## Identification of a crystal with a target static permittivity among crystals of space group P2/c

Which of the 8 crystals of space group P2/c has a static permittivity of 16.4? A result within 0.3 is accepted, and the static permittivity is obtained for each candidate separately from PBEsol calculations in VASP.

The band gap of each candidate is known from earlier calculations and is listed in the table below.

| candidate | band gap (eV) |
|---|---|
| NbAlO4 | 3.2 |
| NbInO4 | 3.2 |
| TaInO4 | 3.6 |
| ScNbO4 | 3.5 |
| TaGaO4 | 3.5 |
| HfTiO4 | 2.9 |
| VInO4 | 1.6 |
| YTaO4 | 4.0 |

Earlier results for crystals of space group P2/c show that those with a larger band gap mostly have a lower static permittivity. This is used to guide the choice of the next candidate. A first calculation is made for NbInO4, giving 20.4. The value lies above the target. A candidate with a larger band gap is therefore needed, and TaInO4, with 3.6 eV, is calculated, giving 17.6. Drawing a straight line through the two most recent results places the target near a band gap of 3.8 eV. The candidate closest to this is YTaO4 (4.0 eV), which yields 16.3. Since the target of 16.4 is met within the tolerance, this crystal is taken as the answer.